Here we search 8 crystals of space group Cmmm for a Fermi velocity of 6.130 ×10⁵ m/s within 0.100 ×10⁵ m/s. We run optB88-vdW calculations in CP2K, one candidate after the other.

For every candidate we already know the mean atomic mass, as the following table shows.

| candidate | mean atomic mass (u) |
|---|---|
| ZrSi | 60 |
| TaSi | 105 |
| AgMo | 102 |
| NbSi | 60 |
| Ti2AlCu | 47 |
| NbW | 138 |
| TiSi | 38 |
| TiMo | 72 |

We can use what is known about crystals of space group Cmmm. In earlier results, those with a higher mean atomic mass mostly had a higher Fermi velocity, and we choose the next candidate accordingly. The first candidate is Ti2AlCu, and its Fermi velocity comes out as 2.966 ×10⁵ m/s. We fell short, so next comes AgMo, whose mean atomic mass of 102 u is higher. Its result is 5.540 ×10⁵ m/s. A linear estimate from the last two results points to a mean atomic mass near 115 u. The closest remaining candidate is TaSi (105 u), which gives 8.092 ×10⁵ m/s. After three runs, the search ends without a match. The results so far, together with the rule that guided the search, place the wanted crystal at a mean atomic mass between 102 u and 105 u, but none of the untried candidates falls in that range. The closest result was that of AgMo, at 5.540 ×10⁵ m/s.